## Search over the biaxial strain in its plane for a target mean nearest-neighbour distance in GaInSe2 (single layer)

We determine the biaxial strain in its plane at which the mean nearest-neighbour distance of GaInSe2 (single layer) reaches 2.642 Å within 0.002 Å, using MACE-MPA-0 calculations in MACE. Calculations are available only at the following settings: 0, +1, +2 and +4 %.

At 0 %, the initial calculation yields 2.605 Å. It is known that stretching a crystal usually moves its atoms apart. As the value so far is too low, the search moves to +1 %, which gives 2.614 Å.

A straight line through the last two runs reaches the target at about +4.1 %. The nearest available setting, +4 %, gives 2.642 Å. The target of 2.642 Å is thus reached within tolerance after three runs.